The biaxial strain in the (111) plane is varied until the maximum zone-centre phonon frequency without LO shift of AlP (zinc blende) comes to 421.81 cm⁻¹, within 0.60 cm⁻¹. The runs use PBEsol in Quantum ESPRESSO. The search is limited to the settings 0, +1, +2 and +3 %, since runs are possible there and nowhere else.

The search starts at +2 %. The result is 425.22 cm⁻¹. The result is too high, but a single run does not show the direction. The next run, at +1 %, gives 429.32 cm⁻¹. A linear estimate from the last two runs points to about +2.8 %. The closest setting on offer is +3 %. It gives 421.83 cm⁻¹. This is within tolerance: 421.83 cm⁻¹ at +3 %. The search stops here, after three runs.